Cd4TeSe3 (Cm): mean nearest-neighbour distance controlled by share of Te replaced by S

We sought the share of Te replaced by S at which the mean nearest-neighbour distance of Cd4TeSe3 (Cm) reaches 2.6755 Å within 0.0040 Å, using PBE calculations in VASP 6.6.1. Calculations are available only at the following settings: 0, 33.3, 66.7 and 100 %.

The first run, at 100 %, gives 2.6302 Å. A value below the target at the limiting setting restricted the search to the settings on the opposite side. Accordingly, 33.3 % was chosen for the second run, and it gave 2.6757 Å. The tolerance is thus satisfied, and the search terminates after two runs. By interpolation, the setting that would give exactly 2.6755 Å is estimated at about 33.6 %.